Among 10 crystals of space group P6/mmm that contain tellurium, I looked for one with a volume per atom of 33.48 Å³, within 0.70 Å³. I calculated the volume per atom with PBE in VASP, one candidate at a time.

Each candidate is listed below with its mean atomic mass, known in advance.

```
candidate  mean atomic mass (u)
HoTeI                       140
GaSb2Te2                    114
Cd3TeSe2                    104
Sn2TeO2                      79
CrCuTe3                     100
Ge2Te3O                      91
Be3Te2O                      50
Mo2Te                       106
Mg2Cd3Te                     86
MgCd2Te3                    105
```

Earlier results show that, among crystals of space group P6/mmm that contain tellurium, a higher mean atomic mass mostly goes with a larger volume per atom. This guided which candidate I tried next.

For the first candidate, Be3Te2O, I obtained 20.08 Å³. The result was below the target, so the next run was CrCuTe3, with its higher mean atomic mass of 100 u. It gave 32.30 Å³. The last two results place the target at a mean atomic mass of about 105 u on a straight line. Nearest among the remaining crystals is MgCd2Te3 (105 u), which gave 31.99 Å³. The result for MgCd2Te3 moved away from the target, against the rule of thumb, so the mean atomic mass is not all that counts here. I carried on with the search regardless. To bring the value up, I turned to a crystal with a higher mean atomic mass. That was GaSb2Te2, at 114 u, which gave 33.30 Å³. That matches the target of 33.48 Å³ within the tolerance, which makes this crystal the one sought. The search took four runs.